**A target substitution energy among iron-doped crystals that contain oxygen**

The question here is which of 8 iron-doped crystals that contain oxygen has a substitution energy of 6.2 eV, within 0.3 eV. The substitution energy is calculated for one candidate at a time with PBE in the unnamed plane-wave code.

Listed in the following table is the change in volume per atom of each candidate, as obtained in earlier calculations.

| candidate | crystal structure | defect | change in volume (%) |
|---|---|---|---|
| BaSrTi2O6 | P4mm | Fe-doped, cell of 30 atoms | −1.114 |
| Ba2TiSnO6 | Fm-3m | Fe-doped, cell of 40 atoms | −0.284 |
| MnAl2O4 | spinel | Fe-doped, cell of 56 atoms | −0.237 |
| SrTiO3 | cubic perovskite | Fe-doped, cell of 40 atoms | −0.640 |
| Si3GeO8 | Immm | Fe-doped, cell of 36 atoms | 1.022 |
| CoNi3O4 | Cmmm | Fe-doped, cell of 32 atoms | 0.273 |
| CoPdO2 | R-3m | Fe-doped, cell of 28 atoms | 0.334 |
| Ti2CoNiO6 | R3 | Fe-doped, cell of 40 atoms | 0.138 |

As earlier results for iron-doped crystals that contain oxygen show, those with a larger change in volume per atom tend to have a lower substitution energy, which serves as a guide in choosing candidates.

1. With Fe-doped CoNi3O4 as the first candidate, the result is −0.8 eV.
2. To bring the value up, the next candidate is Fe-doped BaSrTi2O6, whose change in volume per atom is smaller at −1.114 %. The result is 6.4 eV.

Here the tolerance is met, and this crystal is the one that was looked for.